The aim of this part of the work was to locate the strain along [001] under uniaxial stress for which the volume per atom of SiC (zinc blende) equals 10.59 Å³ within a tolerance of 0.01 Å³. The calculations were carried out with PBEsol in SIESTA 5.4.2. Since runs are possible only at -2.4, -1.2, 0, +1.2 and +2.4 %, the answer is restricted to these values.

The first calculation, at -2.4 %, gives 10.38 Å³. It is known that stretching a crystal usually gives it more volume. As the current result was too low, this pointed to -1.2 % as the next setting, and the run there gave 10.44 Å³. The last step moved the value in the right direction but not far enough, so we continued to +1.2 %, which gives 10.56 Å³. The direction of the last step was correct, but its size was insufficient. A run further along, at +2.4 %, gives 10.63 Å³. Between the neighbouring settings +1.2 % and +2.4 % the result passes the target of 10.59 Å³, yet neither setting gives a value within the tolerance, so the search concluded without a match. The nearer result belongs to +1.2 % (10.56 Å³), and interpolating linearly suggests the target would be met at about +1.7 %.